Pressure needed for the target volume per atom of Ca (fcc)

At which pressure does the volume per atom of Ca (fcc) come to 34.97 Å³, within 0.40 Å³? We answer this with PET-OMAD-S calculations in UPET. Calculations can be run at 0, 1.5, 3 and 6 GPa and at no other settings.

The first result, at 0 GPa, is 40.50 Å³. It is known that pressure lowers the volume per atom. With the value too high, the next setting is 3 GPa, and it gives 35.22 Å³. This is close enough to the target, and the search ends after two runs.